Finding a crystal with a given minimum direct gap among films with (100) faces

This search goes through 8 films with (100) faces to find one with a minimum direct gap of 2.523 eV, within 0.040 eV. Candidates are calculated one by one with HSE06, using VASP. From earlier calculations, the mean nearest-neighbour distance of every candidate is already known:

```
candidate        crystal structure    film  mean nearest-neighbour distance (Å)
InAlN2(100)                 Pna2_1   8.6 Å                                 1.89
Ta2ZnO6(100)              P4_2/mnm   4.7 Å                                 1.87
Ga2In3P5(100)                I-4m2   8.0 Å                                 2.43
CdAg2SiTe4(100)              I-42m  15.7 Å                                 2.61
K2S3(100)                   Cmc2_1   3.6 Å                                 2.45
Al2AsP(100)                 Pmn2_1   7.9 Å                                 2.35
TaNO(100)                   P2_1/c  14.7 Å                                 1.99
SrZnAsF(100)                P4/nmm   4.1 Å                                 2.42
```

The choice is guided by earlier results for films with (100) faces. In these, the crystals with a larger mean nearest-neighbour distance mostly have a smaller minimum direct gap.

1. Starting with Ga2In3P5(100), we obtain 2.150 eV.
2. This is too low, so the next candidate should have a smaller mean nearest-neighbour distance. We take Al2AsP(100), whose mean nearest-neighbour distance is 2.35 Å. It gives 2.535 eV.

The value is within the tolerance. This crystal is therefore the one sought, and the search ends after two runs.